The target is an effective electron mass of 0.16 mₑ, with a tolerance of 0.01 mₑ, and the candidates are 10 crystals of space group Cm. Their effective electron mass is calculated individually with GLLB-SC in GPAW. Before these calculations, the structures were relaxed with PBEsol.

Earlier calculations provide the minimum direct gap for all candidates. These values are collected below.

| candidate | minimum direct gap (eV) |
|---|---|
| Zn3CdTe4 | 1.8 |
| Al4Sb3As | 1.7 |
| ScGaIn2N4 | 2.1 |
| Hg3PbTe2Se2 | 0.9 |
| Cd5HgTe5S | 1.0 |
| MgZn2Be2O5 | 4.6 |
| Mg3CdO4 | 3.6 |
| Cd6SeS5 | 2.2 |
| Zn3PbTe2Se2 | 1.9 |
| Cd3PbTe2Se2 | 2.0 |

In earlier results for crystals of space group Cm, the minimum direct gap and the effective electron mass mostly rise together, a larger minimum direct gap corresponding to a larger effective electron mass. This trend directs the search.

The first candidate is Al4Sb3As, whose effective electron mass comes out as 0.30 mₑ. Being above the target, the result points to a crystal with a smaller minimum direct gap. For Hg3PbTe2Se2, with 0.9 eV, the calculation gives 0.16 mₑ. Since this crystal matches the target of 0.16 mₑ, the search concludes with it.